### A screen of crystals of space group R3m that contain phosphorus by minimum direct gap

Among 9 crystals of space group R3m that contain phosphorus, we look for one with a minimum direct gap of 0.57 eV, within 0.03 eV, calculating each candidate separately with PBEsol in CP2K 2026.2. All geometries had been relaxed with r2SCAN prior to the calculations reported here. The known values of the mean atomic mass for all candidates are as follows.

\begin{tabular}{lr}
\hline
candidate & mean atomic mass (u) \\
\hline
Al5As3P2 & 42.2 \\
AlGa2InP4 & 50.6 \\
AlGaIn3P5 & 59.6 \\
Al2In3As3P2 & 68.5 \\
Al2In3P5 & 55.3 \\
AlGa2In2P5 & 55.1 \\
Ga3In2P5 & 59.4 \\
Al5B2P7 & 26.7 \\
Al3In2P5 & 46.5 \\
\hline
\end{tabular}

Earlier results for crystals of space group R3m that contain phosphorus show that those with a higher mean atomic mass mostly have a smaller minimum direct gap. This guides the choice of candidates.

The first candidate is Al5B2P7, and its minimum direct gap comes out as 1.22 eV.

The result lies above the target. The next candidate therefore has a higher mean atomic mass: Al5As3P2, at 42.2 u, which gives 2.07 eV.

The rule of thumb did not hold for Al5As3P2, whose result lies further from the target. The mean atomic mass alone does not decide the outcome, and the search continues. To bring the value down, the search moves to a higher mean atomic mass. With 59.6 u, AlGaIn3P5 is chosen, and it gives 0.71 eV.

Since the value is too high, we turn to Al2In3As3P2, with a higher mean atomic mass of 68.5 u. The result is 0.55 eV.

This crystal meets the target within the tolerance, which ends the search after four runs.